Out of 15 crystals that contain oxygen, we want the one with a band gap of 2.87 eV, give or take 0.10 eV. Each candidate gets its own PBEsol run in GPAW. The table below shows the formation energy for each candidate. We have these from earlier calculations.

| candidate | formation energy (eV/atom) |
|---|---|
| ZrGe2SnO8 (C222) | -2.08 |
| MgZn8SnO10 (P-4) | -1.51 |
| MgZnO2 (I4_1/amd) | -2.07 |
| Mg2CdO3 (Immm) | -2.13 |
| Sr2ZrSnO6 (Pmm2) | -2.83 |
| BaSr2Ru3O9 (P4/mmm) | -1.84 |
| Mg3ZnO4 (Pmmm) | -2.42 |
| Si3PbO8 (Immm) | -2.08 |
| BaSrZrHfO6 (Cm) | -3.39 |
| CoSnO3 (R-3) | -1.21 |
| IrO2 (Pa-3) | -0.82 |
| LuScTa2O8 (P2) | -3.25 |
| SiGeSnO6 (P1) | -1.92 |
| MgSnO3 (cubic perovskite) | -1.56 |
| Mg2Al3InO8 (Cm) | -2.65 |

Earlier results for crystals that contain oxygen show a pattern. Those with a higher formation energy mostly have a smaller band gap. We use that to pick the next candidate.

First candidate: MgZnO2. Result: 1.88 eV.

The value is too low, so we move to a lower formation energy. We take Mg3ZnO4 (-2.42 eV/atom) and get 2.93 eV.

That matches 2.87 eV. This is the one. It took two runs.